### Finding a crystal with a wanted longitudinal speed of sound among crystals of space group R-3m that contain sulfur

Which of 10 crystals of space group R-3m that contain sulfur has a longitudinal speed of sound of 3.3 km/s, within 0.1 km/s? We calculate the longitudinal speed of sound for one candidate at a time with PET-OMat-S in UPET.

Each candidate's mean nearest-neighbour distance, taken from earlier calculations:

\begin{tabular}{lr}
\hline
candidate & mean nearest-neighbour distance (Å) \\
\hline
CsLaS2 & 3.09 \\
Al2TeS & 2.72 \\
Cu2SO & 2.23 \\
Sc2SeS & 2.63 \\
LiBiS2 & 2.77 \\
Ag2Bi2SeS3 & 2.82 \\
Cd4SnSe3S2 & 2.83 \\
In2SN & 2.53 \\
ZrSn3S8 & 2.60 \\
In2TeS & 2.96 \\
\hline
\end{tabular}

Earlier results on crystals of space group R-3m that contain sulfur show mean nearest-neighbour distance and longitudinal speed of sound moving in opposite directions in most cases. So a larger mean nearest-neighbour distance points to a lower longitudinal speed of sound. The first candidate is In2SN. Its longitudinal speed of sound comes out as 4.7 km/s. That is too high. So we take a crystal with a larger mean nearest-neighbour distance: In2TeS, at 2.96 Å. It gives 3.3 km/s. The target was 3.3 km/s, and this crystal meets it. We stop after two runs.